**Which pressure gives TiO2 (P4_2/nmc) the wanted mean nearest-neighbour distance**

At which pressure does the mean nearest-neighbour distance of TiO2 (P4_2/nmc) come to 1.8838 Å, within 0.0004 Å? This was answered with PBEsol calculations in Quantum ESPRESSO. Runs were possible only at 0, 4, 8 and 16 GPa.

A first calculation at 0 GPa returned 1.8875 Å. The value so far was too high. Since pressure usually brings the atoms closer together, the next run used 8 GPa, which gave 1.8837 Å. The tolerance was met at this point, and the search for 1.8838 Å was complete. Interpolating between runs, exactly 1.8838 Å would have been reached at about 7.79 GPa.